# NiAgAsCl (R3m): locating the biaxial strain in the (0001) plane that yields a chosen volume per atom

Target for this series: a volume per atom of 18.826 Å³ for NiAgAsCl (R3m), within 0.020 Å³, by adjusting the biaxial strain in the (0001) plane. Calculations are done with PBE in VASP 6.6.1. Only the settings -0.8, 0, +0.8 and +1.6 % were available for the calculations.

The series began at -0.8 %, with a result of 18.509 Å³. Since the value so far is too low and stretching a crystal usually gives it more volume, the search continued with 0 %. This run gave 18.673 Å³. A straight line through the last two runs reaches the target at about +0.75 %. The nearest available setting, +0.8 %, gave 18.834 Å³. The target is thus met within the tolerance, and the search concludes.